Screening crystals with the Heusler structure that contain iridium for a target lattice parameter a

We search 14 crystals with the Heusler structure that contain iridium for one with a lattice parameter a of 5.9684 Å, give or take 0.0200 Å, running PBEsol in VASP 6.6.1 for one candidate at a time.

Each candidate comes with a known mean atomic mass, as follows:

| candidate | mean atomic mass (u) |
|---|---|
| Ti2NiIr | 86.66 |
| TiPd2Ir | 113.23 |
| FePd2Ir | 115.23 |
| LiZn2Ir | 82.48 |
| LiIn2Ir | 107.20 |
| Ga2IrRu | 108.18 |
| Ga2CuIr | 98.80 |
| Lu2NiIr | 150.21 |
| Al2PtIr | 110.32 |
| ZrZnIr2 | 135.26 |
| LiTiIr2 | 109.81 |
| LiAl2Ir | 63.28 |
| MgIr2Ge | 120.34 |
| LiGa2Ir | 84.65 |

Within crystals with the Heusler structure that contain iridium, earlier results show that a higher mean atomic mass mostly means a larger lattice parameter a. The search relies on this rule for these crystals only.

FePd2Ir goes first, with a lattice parameter a of 6.0849 Å.

Since the value is too high, we try Ga2CuIr, which has a lower mean atomic mass (98.80 u). Result: 6.0164 Å.

From the last two results, a straight line places the target at a mean atomic mass of about 87.29 u. Ti2NiIr, with 86.66 u, lies closest and yields 6.0626 Å.

The value for Ti2NiIr drifts away from the target. The mean atomic mass guides the search only in part, and we proceed. Since the value is too high, we try LiZn2Ir, which has a lower mean atomic mass (82.48 u). Result: 5.9596 Å.

The result meets the target of 5.9684 Å, so this crystal is the answer.